### Strain along [001] under uniaxial stress required for a given mean nearest-neighbour distance of BAs (zinc blende)

This search looks for the strain along [001] under uniaxial stress that gives BAs (zinc blende) a mean nearest-neighbour distance of 2.074 Å, allowing 0.001 Å. All runs are done in GPAW with PBEsol. Only the settings 0, +0.8, +1.6 and +2.4 % are accessible to the calculations.

Run 1 is made at 0 %. Result: 2.067 Å.

+1.6 % is chosen next because the value so far is too low and stretching a crystal usually moves its atoms apart. It gives 2.074 Å. With this result inside the tolerance of the target, the search is complete.